This search looked for the strain along [001] under uniaxial stress at which AgGaS2 (I-42d) had a uniaxial stress of −0.54 GPa, within 0.06 GPa. All runs used PBEsol in the unnamed plane-wave code. Only the settings -1.5, -0.75, +0.75 and +1.5 % were accessible to the calculations.

Starting at +1.5 %, the calculation returned 0.57 GPa.

The result was too high, and it is known that more stretching needs more tensile stress. The search therefore moved to −0.75 %, which gave −0.27 GPa.

The last two runs, joined by a straight line, pointed to about −1.47 %. The next run was therefore made at −1.5 %, the nearest available setting, and gave −0.53 GPa.

The value fell within the tolerance around the target of −0.54 GPa, which ended the search.